Selection of crystals of space group R-3m by Young's modulus

The target is a Young's modulus of 72.30 GPa, with a tolerance of 10.00 GPa. The candidates are 11 crystals of space group R-3m. The Young's modulus comes from PET-OMat-S calculations in UPET, one crystal at a time. Below is the volume per atom for every candidate. These values were calculated earlier.

```
candidate,volume per atom (Å³)
Hf2WMo2C5,11.21
Zr3Hf2C5,12.84
Ba2PBr,38.42
LaNbC2,14.80
Nb5CN4,11.17
In2TeS,26.95
MgSnTe2,29.92
GaIn4Sb4As,26.89
LaGe2BiO6,18.86
KN3,21.29
Co4Rh,11.71
```

Earlier results for crystals of space group R-3m show that a larger volume per atom mostly goes with a lower Young's modulus. This guides the choice of candidates.

The first candidate is Nb5CN4. Its Young's modulus comes out at 275.63 GPa.

The result is above the target. The next candidate should have a larger volume per atom. KN3, at 21.29 Å³, gives 13.35 GPa.

Linear estimate from the last two results: volume per atom of about 19.02 Å³. Nearest remaining candidate: LaGe2BiO6, at 18.86 Å³. Result: 72.99 GPa.

The search ends with this crystal, after three runs. Its result is within the tolerance.